Finding a target Debye temperature among crystals that contain bismuth

We search 10 crystals that contain bismuth for a Debye temperature of 311.1 K, within 10.0 K, running PBE in VASP 6.6.1 on a single candidate at each step.

The following table lists the mean nearest-neighbour distance for each candidate, taken from earlier calculations.

| candidate | structure | mean nearest-neighbour distance (Å) |
|---|---|---|
| PtBi | NiAs type | 2.85 |
| GaIn3Bi4 | P-43m | 2.88 |
| Cs3KAg2Bi2 | Pm | 3.36 |
| LiScBi2O7 | C2 | 2.04 |
| Sr6BiAsN2 | Fm-3m | 2.81 |
| BiVO4 | Cmmm | 1.96 |
| Sr6BiSbN2 | Fm-3m | 2.83 |
| GaBi | P4/mmm | 3.33 |
| TlBiTe2 | R-3m | 3.25 |
| NiBiO3 | R3c | 2.05 |

Among crystals that contain bismuth, a larger mean nearest-neighbour distance mostly goes with a lower Debye temperature, according to earlier results. The search uses this to choose among the candidates.

The first candidate is Sr6BiSbN2, with a Debye temperature of 289.3 K. To bring the result up toward the target, we choose a smaller mean nearest-neighbour distance: Sr6BiAsN2 with 2.81 Å, giving 298.2 K. This is too low, so the next candidate has a smaller mean nearest-neighbour distance: NiBiO3, at 2.05 Å. It gives 364.4 K. No untried candidate has mean nearest-neighbour distance between 2.05 Å and 2.81 Å, which is where the results and the search rule place the wanted crystal. The search therefore ends here. The closest value comes from Sr6BiAsN2, with 298.2 K.